Task: among 15 crystals that contain titanium, find one with a Young's modulus of 152.3 GPa (tolerance 10.0 GPa). Method: PET-OMat-S, in UPET, one candidate per run. The table lists the formation energy of each candidate as obtained in earlier calculations.

```
candidate        structure  formation energy (eV/atom)
TiAl2Co2            I4/mmm                      -0.334
ZrTi2WN4             P-3m1                      -1.157
Ti2VPt             Heusler                      -0.514
TiNiRuSi2            I-4m2                      -0.570
SrTiGa4             P6/mmm                      -0.295
TiPd5                F-43m                      -0.167
TiNi9Mo2               R3m                      -0.162
Ti2Ni         antifluorite                       0.047
Ti4Co7Si3Ge3           R3m                      -0.620
ZrTiNi2Si4              Pm                      -0.565
HfTiN2              P4/mmm                      -1.775
Zr2TiNbN4           P4/mmm                      -1.547
Hf4TiB5               Immm                      -0.386
TiTaSi2             P4/mmm                      -0.277
Ti3MoN4               Cmmm                      -1.394
```

In earlier results for crystals that contain titanium, the Young's modulus is mostly lower where the formation energy is higher. This is used to select among the candidates.

1. First candidate: Ti3MoN4, with a Young's modulus of 335.2 GPa.
2. Above the target, so the choice moves to a higher formation energy. Hf4TiB5 (-0.386 eV/atom) gives 178.6 GPa.
3. The last two results, joined by a straight line, place the target near a formation energy of -0.217 eV/atom. TiPd5, with -0.167 eV/atom, comes nearest and gives 148.2 GPa.

The result matches the target 152.3 GPa, so this is the crystal looked for. The search stops after three runs.